The aim here is to find at which biaxial strain in the (0001) plane the in-plane stress of WMoN2 (P6_3/mmc) comes to −13.1 GPa, within 1.0 GPa. I answer this with PBE calculations in Quantum ESPRESSO 7.5. Calculations can be carried out only at the following settings: -1.6, -0.8, +0.8 and +1.6 %.

I began at +0.8 % and obtained 5.5 GPa. Given that more stretching needs more tensile stress, and that the value so far was too high, the appropriate next setting was −0.8 %. At this setting I found −6.1 GPa. The last two runs, joined by a straight line, point to about −1.77 %. At −1.6 %, the closest available setting, I obtained −12.7 GPa. This lies within the tolerance around the target of −13.1 GPa, so I ended the search after three runs.